At which biaxial strain in the (0001) plane does the density of La2O3 (P-3m1) come to 6.91 g/cm³, within 0.01 g/cm³? This is determined with PBEsol in VASP. Calculations are available for -2.4, -1.6, -0.8 and 0 % only.

Starting at 0 %, a value of 6.79 g/cm³ is obtained. So far the value is too low. -1.6 % is tried next, since stretching a crystal usually lowers its density. It gives 6.87 g/cm³. A linear estimate from the last two runs places the target at about -2.40 %, so the nearest available setting, -2.4 %, is used. It gives 6.91 g/cm³. This result lies within the tolerance, so no further runs are made.